Problem: find a crystal among 9 crystals that contain magnesium with a formation energy of -3.262 eV/atom, within 0.100 eV/atom. Method: calculate the formation energy with MACE-MPA-0 in MACE, candidate by candidate. The table below lists the volume per atom of every candidate, taken from earlier calculations.

\begin{tabular}{lrr}
\hline
candidate & structure & volume per atom (Å³) \\
\hline
Mg4Se3S & Cm & 26.227 \\
Mg2In2HgSi & Pm & 22.977 \\
MgZnSn2O4 & Pmmm & 13.722 \\
Mg3SeS2 & I-4m2 & 24.616 \\
MgSc2HfO6 & R3 & 11.869 \\
Mg2Ge2As3P & C2 & 24.696 \\
BaMgCd2O4 & P4/mmm & 15.643 \\
MgTiN2 & I-42d & 12.770 \\
MgHfO3 & Cmce & 12.426 \\
\hline
\end{tabular}

In crystals that contain magnesium, as earlier results show, the formation energy is mostly higher where the volume per atom is larger. This points to which candidate to take. The search starts with Mg3SeS2, which gives -1.358 eV/atom. The value exceeds the target, which points to a crystal with a smaller volume per atom. BaMgCd2O4 has 15.643 Å³, and its calculation gives -1.541 eV/atom. To bring the value down, we pick a crystal whose volume per atom is smaller: MgSc2HfO6, at 11.869 Å³. The result is -3.500 eV/atom. The linear estimate from the last two results is a volume per atom of about 12.328 Å³. Of the crystals left, MgHfO3, at 12.426 Å³, is nearest, and it gives -3.286 eV/atom. This crystal meets the target of -3.262 eV/atom within the tolerance, so it is the one we wanted.